The aim was to find, among 12 crystals that contain chromium, one whose maximum atomic spin moment is 2.618 μB to within 0.050 μB, calculating candidates one after another with PBEsol in Quantum ESPRESSO.

Earlier calculations give the volume per atom of each candidate, listed below.

```
candidate   structure  volume per atom (Å³)
CrCoSb4          P2/m                  20.4
Na3CrCl6        P-31c                  24.0
NbCrN2           P3m1                  11.4
CrSb2O6         P-31m                  11.6
LiCr4BiO8       I-4m2                  11.1
Ti3Cr2N5         C2/m                   9.0
TaCrC2           R-3m                   9.8
Ta3NbCr2C6       Pmm2                  10.3
CrPdO2           C2/m                  10.8
ZnCr4FeS8       F-43m                  17.1
NbCrO4         I4_1md                  10.7
CuCrO2           C2/m                  10.5
```

In earlier results for crystals that contain chromium, the maximum atomic spin moment was mostly larger where the volume per atom was larger. The search uses this as a guide.

1. A first calculation for NbCrN2 yields a maximum atomic spin moment of 1.142 μB.
2. This is too low, so we turned to a crystal with a larger volume per atom: Na3CrCl6, whose volume per atom is 24.0 Å³, gives 2.643 μB.

This lies within the tolerance around the target of 2.618 μB, so this crystal is the one sought, found after two runs.